**Finding the biaxial strain in the (001) plane that gives Si4GeSnC4 (Imm2) a wanted density**

The task: find the biaxial strain in the (001) plane at which Si4GeSnC4 (Imm2) has a density of 4.40 g/cm³, to within 0.01 g/cm³. Each run is a PBE calculation in VASP 6.6.1. Only the settings -2, -1, 0, +1 and +2 % are available for runs.

Start with +2 %: the result is 4.34 g/cm³.

The current value is too low. Since stretching a crystal usually lowers its density, we choose 0 %, and the result is 4.46 g/cm³.

A linear estimate from the last two runs points to about +1.0 %, so we run at +1 %, the closest setting, and get 4.40 g/cm³.

That is close enough to the target of 4.40 g/cm³, and we are done after three runs.